This entry follows a search through 10 crystals that contain hafnium for a band gap of 1.44 eV, within 0.10 eV. Each candidate is calculated in turn with LDA, using GPAW. Before these calculations, all structures had been relaxed with PBEsol. The candidates and their known values of mean atomic mass are listed below.

```
candidate           mean atomic mass (u)
HfCdSi2O7 (C2)                     41.73
HfSnPb4Sb2O13 (Cm)                 75.12
HfNbC2 (R-3m)                      73.85
Hf3Ti2CrN6 (Pm)                    63.94
Hf2Al (I4/mcm)                    127.99
Y2HfNb (Pmm2)                     112.30
ZrHfSnPbO6 (Imm2)                  69.16
HfO2 (Pbca)                        70.16
KLaHf2O6 (Pmm2)                    63.10
BaHf2SnO6 (P4/mmm)                 70.90
```

Since earlier results for crystals that contain hafnium show a higher mean atomic mass mostly going with a smaller band gap, the search follows that pattern when choosing candidates.

The first candidate is Y2HfNb, with a band gap of 0.00 eV. That is too low, so next comes a crystal with a lower mean atomic mass: HfSnPb4Sb2O13, at 75.12 u. It gives 1.35 eV. That fits, so the search stops with this crystal.